The pressure is varied until the calculated lattice parameter c of NaLiNb2Se6 (R32) comes within 0.0600 Å of 17.0793 Å. All runs use MACE-MPA-0 in MACE. The setting can take only the values 0, 1.5, 3 and 6 GPa, and no others are available for calculation.

Starting at 3 GPa, the calculation gives 16.8246 Å. At this stage the result was too low. It is known that pressure usually shortens the lattice parameters. Accordingly, the search moved to 1.5 GPa, where the calculated value was 17.1095 Å. This satisfies the tolerance. In total the search comprised two runs.